**Searching crystals that contain nitrogen for a target band gap**

Target: a band gap of 1.5 eV, within 0.1 eV, from a pool of 8 crystals that contain nitrogen. Each run covers one candidate, using revPBE in GPAW. Prior to these calculations, each structure was relaxed using r2SCAN.

Each candidate's mean atomic mass is known beforehand and given below.

| candidate | structure | mean atomic mass (u) |
|---|---|---|
| Ta6NbSbN8O8 | P1 | 64.18 |
| Sn3N4 | P6_3/m | 58.88 |
| Pt2NCl | P-4m2 | 109.90 |
| TaCuN2 | R-3m | 68.13 |
| Hf3CN2 | P6_322 | 95.92 |
| Sc2BN3 | P3m1 | 23.79 |
| Ta2Mo4CN5 | P3m1 | 68.98 |
| ScTaN2O | Cmmm | 53.98 |

For crystals that contain nitrogen, earlier results mostly pair a higher mean atomic mass with a smaller band gap. Candidates are picked with this in mind. Starting from Sc2BN3, the calculated band gap is 1.7 eV. With the result too high, we turn to ScTaN2O, which has a higher mean atomic mass (53.98 u). Result: 1.5 eV. That matches the target of 1.5 eV, and the search among crystals stops here.